Screening crystals that contain aluminium for a target band gap

Which of the 8 crystals that contain aluminium reaches a band gap of 1.6 eV, within 0.1 eV? We answer this by calculating candidates one at a time with PBE in GPAW 26.7.0.

The table below lists the mean nearest-neighbour distance of each candidate, taken from earlier calculations.

```
candidate   structure  mean nearest-neighbour distance (Å)
Ce2Al2SiGe       Imm2                               2.6960
Al2Ga       CdI2 type                               2.8806
Al4N3F3            C2                               1.8860
Li2Al2SeS3         Pm                               2.2664
YZnAlPd         F-43m                               2.8740
LuY3Al2O9        P31m                               2.0268
AlGaS3            R-3                               2.4048
MnAlNiSn        F-43m                               2.7300
```

A useful guide comes from earlier results for crystals that contain aluminium: where the mean nearest-neighbour distance is larger, the band gap is mostly smaller.

We started with LuY3Al2O9, which gives 3.8 eV.

The result is above the target, which points to a crystal with a larger mean nearest-neighbour distance. Next is Ce2Al2SiGe (2.6960 Å), giving 0.0 eV.

A straight line through the last two results puts the target at a mean nearest-neighbour distance of about 2.4142 Å. Of the remaining candidates, AlGaS3 (2.4048 Å) comes nearest, and it gives 1.3 eV.

Drawing a straight line through the last two results, we expect the target at a mean nearest-neighbour distance of roughly 2.3376 Å. Li2Al2SeS3, with 2.2664 Å, is the nearest remaining candidate and gives 1.6 eV.

This crystal is the one we were looking for, so the search stops here.